At which volume per atom does the pressure of GaSb (zinc blende) reach 0.0 GPa, to within 0.3 GPa? Calculations with PBEsol+D3(BJ) in VASP are used to find out. Only the settings 26.907, 27.571, 29.197 and 30.342 Å³ are available for calculation.

The first run, at 30.342 Å³, gives -4.2 GPa. The current value is too low. It is known that a smaller volume means a higher pressure, so the appropriate next step is 29.197 Å³, for which the value is -2.7 GPa.

A linear estimate from the last two runs puts the target at roughly 27.14 Å³. We therefore run at 26.907 Å³, the closest available setting, and obtain 1.6 GPa. Drawing a straight line through the last two results, we expect the target at about 27.76 Å³. The nearest setting we can use is 27.571 Å³. It gives 0.1 GPa. Since this is close enough to 0.0 GPa, the search ends at this point.

Taken together, the runs form the table below, arranged in the order in which they were made.

| volume per atom (Å³) | pressure (GPa) |
|---|---|
| 30.342 | -4.2 |
| 29.197 | -2.7 |
| 26.907 | 1.6 |
| 27.571 | 0.1 |